How the volume per atom of AlIn5As2P4 (Cm) depends on biaxial strain in the (001) plane: status of the search

The question for AlIn5As2P4 (Cm) is at which biaxial strain in the (001) plane its volume per atom reaches 26.4 Å³, within 0.1 Å³. I am answering it with PET-MAD-S 1.6 calculations in UPET 0.3.1. I have set up calculations at 0, +1, +2 and +3 % only. Settings between these values are not possible.

My first calculation was at 0 %. The result is 25.7 Å³. The value so far was too low. Since stretching a crystal usually gives it more volume, I moved to +1 %, on the side this points to, and obtained 26.0 Å³. Fitting a line to the last two runs puts the target at about +2.3 %, so I went to +2 % as the nearest setting. It gives 26.4 Å³. This result lies within the tolerance, and I ended the search at this point.

The table below lists all the runs I have described so far, in the order I made them.

| strain (%) | volume per atom (Å³) |
|---|---|
| 0 | 25.7 |
| 1 | 26.0 |
| 2 | 26.4 |